I go through 9 crystals of space group P-3m1 one by one, calculating the elastic constant C33 with PET-OMat-S in UPET, until one is within 10.00 GPa of 106.26 GPa. Table of volume per atom for the candidates, taken from earlier calculations:

| candidate | volume per atom (Å³) |
|---|---|
| Sn2PbSe2S | 27.51 |
| In2Au9Sn | 19.23 |
| NbMnBi2 | 23.92 |
| Zr2MoN3 | 11.43 |
| LaLuAl2O6 | 12.53 |
| Cu5AuSn6 | 20.11 |
| FeCo3 | 11.04 |
| Co2NiCu3 | 11.34 |
| ZrPdTe4 | 28.55 |

My choice follows earlier results for crystals of space group P-3m1, in which a larger volume per atom mostly came with a lower elastic constant C33.

1. For ZrPdTe4, the first candidate, the elastic constant C33 is 27.91 GPa.
2. That is below the target. I move to a smaller volume per atom and take NbMnBi2 (23.92 Å³), which gives 92.26 GPa.
3. Below target, so I go to Cu5AuSn6, with a smaller volume per atom of 20.11 Å³, and get 111.52 GPa.

The search ends with Cu5AuSn6 at 111.52 GPa, in three runs.